At what pressure is the lattice parameter b of H15C7N2ClO4 (P1) equal to 8.0849 Å, within 0.0200 Å? rVV10 calculations in the unnamed plane-wave code give the answer. The search is limited to 0, 1, 2, 3 and 4 GPa, as runs at other settings are not possible.

Starting at 1 GPa gives 8.4059 Å. The value so far is too high. Since pressure usually shortens the lattice parameters, the next setting is 2 GPa. It gives 8.3067 Å.

A straight line through the last two runs reaches the target at about 4.2 GPa. The nearest available setting is 4 GPa, which gives 8.0808 Å. That result is close enough to 8.0849 Å. The search stops after three runs.